### Tuning the mean nearest-neighbour distance of SiC (P6_3mc) by biaxial strain in the (0001) plane

The aim was to find the biaxial strain in the (0001) plane at which SiC (P6_3mc) has a mean nearest-neighbour distance of 1.9044 Å, to within 0.0007 Å, using PBE calculations in VASP 6.6.1. Calculations are available only at 0, +1.5, +3 and +4.5 %, so the answer is limited to these settings.

At 0 %, the starting point, the result is 1.8943 Å. The value so far is too low, and since stretching a crystal usually moves its atoms apart, the next run moved to +1.5 %, which gave 1.9046 Å. That is close enough to the target, 1.9044 Å, and the search stops here after two runs. Interpolated between the calculated points, the value would be exactly 1.9044 Å at around +1.47 %.